This search asks at which share of Pt replaced by Ni the lattice parameter a of Pt (fcc) reaches 3.6882 Å, within 0.0400 Å. PBEsol calculations in VASP answer it. Runs exist only at the following settings: 0, 25, 75 and 100 %.

Starting at 25 %, the calculation gives 3.8230 Å.

Since the value is too high and one run gives no direction, the next run goes to 100 %. It returns 3.4617 Å.

From a linear estimate through the last two points, the target lies near 53 %. We take 75 %, the nearest setting, and get 3.5992 Å.

Between 25 % and 75 % the result passes the target of 3.6882 Å, but both values stay outside the tolerance and no further setting is available. The best result is 3.5992 Å, at 75 %. A straight line through the two results reaches the target at about 55 %.

The following table records all runs from this section in the order they ran.

```
share replaced (%)	a (Å)
25	3.8230
100	3.4617
75	3.5992
```